## A target mean nearest-neighbour distance among crystals of three elements

Which of 10 crystals of three elements has a mean nearest-neighbour distance of 1.7406 Å, within 0.0300 Å? We calculate the mean nearest-neighbour distance for one candidate at a time with PBE in VASP. The mean atomic mass is already known for each candidate.

| candidate | structure | mean atomic mass (u) |
|---|---|---|
| MgCdO2 | P3m1 | 42.2 |
| MgSiO3 | Cm | 20.1 |
| MgCo2O3 | Imm2 | 31.7 |
| Si2SnC | Fmm2 | 46.7 |
| Y3SbC | Pm-3m | 80.1 |
| Ga4SbP3 | P-43m | 61.7 |
| Sc3TlC | Pm-3m | 70.3 |
| Ga6As5P | P3m1 | 68.7 |
| TaNbCo2 | P4/mmm | 97.9 |
| Nb3CN2 | Immm | 53.1 |

Earlier results on crystals of three elements show mean atomic mass and mean nearest-neighbour distance rising together in most cases. So a higher mean atomic mass points to a larger mean nearest-neighbour distance.

First comes MgCo2O3, with a result of 1.9661 Å.

We need to come down, so we choose MgSiO3, whose mean atomic mass is lower, at 20.1 u. This gives 1.7510 Å.

The target was 1.7406 Å, and this crystal meets it. We stop after two runs.